### Which of the crystals of two elements has the wanted transverse speed of sound?

Which of 10 crystals of two elements has a transverse speed of sound of 3.03 km/s, within 0.10 km/s? We calculate the transverse speed of sound for one candidate at a time with PBEsol in GPAW. Each candidate comes with a known mean atomic mass, as listed below.

```
candidate            mean atomic mass (u)
AgRh3 (P4/mmm)                     104.15
HgSe (zinc blende)                 139.78
LaP (rock salt)                     84.94
Ge3C5 (P-43m)                       34.74
TlAs (zinc blende)                 139.65
TaCo3 (Cu3Au type)                  89.44
Cu3Rh (Cmmm)                        73.39
LaAl2 (cubic Laves)                 64.29
Hf3Pd5 (P4/mmm)                    133.45
WN2 (P6_3/mmc)                      70.62
```

Within crystals of two elements, earlier results show the mean atomic masses and transverse speeds of sound mostly moving in opposite directions, with a higher mean atomic mass usually meaning a lower transverse speed of sound. This is what guides our choice.

LaAl2 goes first, with a transverse speed of sound of 3.15 km/s.

Too high, so we move to a higher mean atomic mass and try WN2 (70.62 u). Its result is 4.39 km/s.

With WN2, the result went away from the target, contrary to the rule of thumb. Clearly the mean atomic mass is not the whole story, but we continue. To bring the result down, we choose TaCo3, whose mean atomic mass is higher at 89.44 u. The calculation gives 3.44 km/s.

Going by a linear estimate through the last two results, the target lies at a mean atomic mass near 97.56 u. Among the remaining crystals, AgRh3 is closest with 104.15 u, and it gives 2.96 km/s.

With this result inside the tolerance, the search has found its crystal after four runs.